The volume per atom of SiO2 (C2) as a function of biaxial strain in the (001) plane

We want to find the biaxial strain in the (001) plane at which SiO2 (C2) has a volume per atom of 17.14 Å³, to within 0.03 Å³. The calculations use PBE in the unnamed code. Calculations can be done at -2.4, -1.6, -0.8 and 0 % and at no other settings.

Starting at 0 %, we obtain 17.47 Å³. We are too high at the moment. Recall that stretching a crystal usually gives it more volume. Following that, we try -0.8 % next, which gives 17.31 Å³. A linear estimate from the last two points puts the target near -1.65 %, so we run at -1.6 %, the closest setting, and get 17.15 Å³. That meets the target, so we stop after three runs.